The question here is which of 12 crystals that contain titanium has a volume per atom of 11.93 Å³, to within 0.20 Å³. I calculated the volume per atom of the candidates one after another with LDA, using the unnamed plane-wave code. For all candidates the mean atomic mass is available beforehand. I list it in the following table.

| candidate | structure | mean atomic mass (u) |
|---|---|---|
| TiFe3Ge8 | C222 | 66.37 |
| TiAl2BiO6 | P4/mmm | 40.68 |
| Cs2TiI2BrCl3 | Cm | 83.75 |
| HfTiSi2 | Cmmm | 70.63 |
| Sr2ZrTiO6 | I4/m | 41.03 |
| BaTiO3 | P4mm | 46.64 |
| SrSc2TiO6 | R32 | 32.14 |
| Ti2CoCu | P2_1/m | 54.55 |
| Ti2GaP3 | P-6m2 | 43.06 |
| TiNi5 | F-43m | 56.89 |
| TiReS4 | P-6m2 | 60.39 |
| TiMoPb2O6 | I4/m | 65.42 |

Among crystals that contain titanium, a higher mean atomic mass has in earlier calculations mostly gone together with a larger volume per atom, and I relied on this to choose the next candidate.

I started the search with TiReS4, whose volume per atom came out as 17.13 Å³. That is too high. Moving to a lower mean atomic mass, I calculated BaTiO3, whose mean atomic mass is 46.64 u, and found 12.25 Å³. A linear estimate from the last two results places the target near a mean atomic mass of 45.74 u. The nearest remaining candidate is Ti2GaP3, with 43.06 u, which gave 15.26 Å³. The calculation for Ti2GaP3 departs from the rule of thumb, moving away from the target. Other factors besides the mean atomic mass evidently play a role. I proceeded with the search. Since the result is above the target, the next candidate was SrSc2TiO6, with a lower mean atomic mass of 32.14 u. This gave 11.95 Å³. This agrees with 11.93 Å³ within the tolerance, so no further candidates needed to be examined.